**Candidates among crystals of four elements for a specified Young's modulus**

Which of 11 crystals of four elements has a Young's modulus of 35.08 GPa, within 8.00 GPa? I calculate the Young's modulus one candidate at a time with MACE-MPA-0 in MACE 0.3.16.

The table below lists the volume per atom of every candidate, taken from earlier calculations.

| candidate | structure | volume per atom (Å³) |
|---|---|---|
| HfCo6Si3Ge3 | P-6m2 | 12.6 |
| Ge2Sn2Te3Se | Cm | 29.7 |
| Al4Ni2PtIr | Pmm2 | 13.2 |
| Cd2SeSO8 | Pm | 13.6 |
| Hg6TeSe3S2 | P3m1 | 30.8 |
| Al3InSbAs3 | Cm | 26.2 |
| La5Y3H8O8 | P-4m2 | 14.4 |
| Ba2HfTiO6 | Fm-3m | 14.0 |
| Ca4BiPO | I4mm | 25.1 |
| Na2ZrMoO6 | R3 | 12.7 |
| Ba2NbFeO6 | P4/mmm | 14.0 |

Within crystals of four elements, earlier results link a larger volume per atom to a lower Young's modulus in most cases. I let this steer the search.

My first run is for Al4Ni2PtIr. The Young's modulus is 143.60 GPa. That is too high, so I turn to a crystal with a larger volume per atom: Ca4BiPO, at 25.1 Å³. It gives 79.65 GPa. The result is above the target. Next is Ge2Sn2Te3Se, whose volume per atom is larger at 29.7 Å³. It gives 32.97 GPa. It matches the target of 35.08 GPa, and I stop after three runs.